**Target effective electron mass among crystals that contain sulfur**

A crystal with an effective electron mass of 0.73 mₑ, within 0.02 mₑ, is sought among 12 crystals that contain sulfur. One candidate at a time is calculated with r2SCAN+D3(BJ) in VASP 6.6.1. The structures were not relaxed with the method used here but with PBE+D3(BJ). Previous calculations give the band gap of all candidates. They are shown in the following table.

| candidate | band gap (eV) |
|---|---|
| In8TeSe6S (R3m) | 0.72 |
| La2SeS2 (P-3m1) | 1.98 |
| Al4Te2SeS (P31m) | 1.15 |
| GaInSeS (R3m) | 1.19 |
| Ga3InSe3S (P3m1) | 1.23 |
| BiSb3S6 (R3m) | 0.45 |
| Bi2Sb2Te3S3 (Cm) | 0.60 |
| In4TeSe2S (Cm) | 0.64 |
| SnS2 (CdI2 type) | 1.53 |
| In4TeSe2S (P3m1) | 0.62 |
| Al3Ga5Se6S2 (P3m1) | 1.30 |
| GaInSeS (P6_3mc) | 1.00 |

Among crystals that contain sulfur, a larger band gap mostly goes with a larger effective electron mass. This is known from earlier results. We use it to choose the next candidate.

Candidate 1 is In4TeSe2S (P3m1). Its effective electron mass is 0.11 mₑ. The value lies below the target. The next choice is SnS2, with a larger band gap of 1.53 eV. It gives 0.39 mₑ. The result is below the target. A larger band gap is chosen next: La2SeS2, with 1.98 eV, which gives 0.73 mₑ. This crystal meets the target within the tolerance. The search is complete.